Using UPET and PET-MAD-S 1.6, we sought the pressure at which the volume per atom of TiS2 (rutile) comes to 19.470 Å³, with a tolerance of 0.060 Å³. The calculations are limited to 0, 2, 4 and 6 GPa.

A first calculation at 6 GPa yields 18.265 Å³.

Because pressure lowers the volume per atom, a result that is too low points to 4 GPa. That run gives 18.618 Å³.

From a straight line through the last two runs, the estimate is -0.8 GPa. The run at 0 GPa, nearest to it, gives 19.458 Å³.

That is within tolerance, so no further run is needed. The search took three runs.